To find the pressure at which SiO2 (rutile) attains a lattice parameter c of 2.6535 Å, within 0.0010 Å, we performed a series of BKS calculations with LAMMPS. Since runs are possible only at 0, 2, 4 and 8 GPa, the answer is restricted to these values.

We began at 0 GPa, where the calculation yields 2.6611 Å.

It is known that pressure usually shortens the lattice parameters. As the current result was too high, this pointed to 2 GPa as the next setting, and the run there gave 2.6585 Å.

Drawing a straight line through the last two points suggests that the target is reached at roughly 5.8 GPa. At the nearest available setting, 4 GPa, the calculation yields 2.6559 Å.

Because the value moved towards the target but fell short, we went on to 8 GPa, where the calculation yields 2.6508 Å.

The target of 2.6535 Å falls between the results obtained at 4 GPa and 8 GPa, which are neighbours among the available settings. Neither result is within the tolerance, however, and the search therefore found no setting. The closest is 4 GPa, which gave 2.6559 Å, while linear interpolation puts the crossing at about 5.9 GPa.